### Setting the biaxial strain in the (0001) plane to reach a chosen minimum direct gap in Ge3Sn3N8 (R3)

We want to find the biaxial strain in the (0001) plane at which the minimum direct gap of Ge3Sn3N8 (R3) reaches 0.640 eV, within 0.020 eV. We answer this with calculations using PBE in Quantum ESPRESSO. The runs are limited to -0.8, 0, +0.8 and +1.6 %.

We start at 0 %. The result is 0.510 eV. This is too low. One run does not show which way to go. So we make a second run at +1.6 %. It gives 0.238 eV. A straight line through the last two runs reaches the target at about −0.76 %. The nearest setting we can use is −0.8 %. It gives 0.643 eV. This is within the tolerance, and the search is finished.